### Adjusting the biaxial strain in the (0001) plane to set the minimum direct gap of ZnS (P6_3mc)

Using Quantum ESPRESSO with TPSS, we search for the biaxial strain in the (0001) plane at which the minimum direct gap of ZnS (P6_3mc) comes to 2.26 eV within 0.01 eV. All calculations start from structures that had already been relaxed with r2SCAN. The calculations are limited to a fixed set of settings, namely -1.2, 0, +1.2 and +2.4 %.

At 0 %, the starting point, the result is 2.37 eV. The value is above the target. One run alone cannot tell us the direction, so we try +1.2 % next and obtain 2.25 eV. That meets the target: at +1.2 %, the result is 2.25 eV, after two runs in total.